## Which of the crystals of three elements had the effective hole mass we wanted

The question was which of 14 crystals of three elements had an effective hole mass of 0.91 mₑ, within 0.04 mₑ. We calculated the effective hole mass one candidate at a time, with PBEsol in VASP 6.6.1. The table below gave the band gap for every candidate, taken from earlier calculations.

| candidate | band gap (eV) |
|---|---|
| NaAlTe2 (I-42d) | 2.1 |
| Sn2IF3 (Cmcm) | 2.1 |
| ScNbO4 (P2_1/c) | 2.2 |
| MgZn7O8 (Amm2) | 0.9 |
| Ca4SeS3 (Pm-3m) | 2.1 |
| Si2SnN4 (Imma) | 1.7 |
| Zn5Te2Se3 (Imm2) | 0.8 |
| CsICl2 (R-3m) | 2.2 |
| Sc2SO2 (I4/mmm) | 1.7 |
| Cs3As2Cl9 (P-3m1) | 2.4 |
| Ca5As3H (P6_3/mcm) | 0.4 |
| Au2GeO2 (C2/c) | 0.8 |
| Al7InP8 (R3m) | 0.9 |
| Ti3GeO8 (P2) | 2.1 |

Earlier work on crystals of three elements had shown that a larger band gap mostly meant a larger effective hole mass, so we chose accordingly.

We picked Ca4SeS3 to start with, and it came out at 0.44 mₑ.

It was too low, so we went for a crystal with a larger band gap. That was Cs3As2Cl9, at 2.4 eV, and it came out at 1.18 mₑ.

That was too high, so the next crystal had a smaller band gap. It was ScNbO4, with 2.2 eV, and it gave 0.93 mₑ.

That result met the target, and we were done after three runs.